Finding the biaxial strain in the (110) plane that gives Ti2SnPbO6 (P4mm) the wanted strain normal to the plane

At which biaxial strain in the (110) plane does the strain normal to the plane of Ti2SnPbO6 (P4mm) reach 0.86 %, within 0.10 %? I ran PBEsol calculations in VASP 6.6.1 to find out. The settings we could run are -1.5, -0.75, +0.75 and +1.5 %. Nothing in between was computed.

Run 1 at -0.75 % comes out at 0.58 %. A crystal that is stretched in a plane usually gets thinner across it. Given that the value is too low, -1.5 % is the sensible next setting, and it gives 1.17 %. The target of 0.86 % lies between the results for -1.5 % and -0.75 %, which are neighbouring settings, but neither result is within the tolerance. The closest is -0.75 %, with 0.58 %. A straight line between the two results reaches the target at about -1.11 %.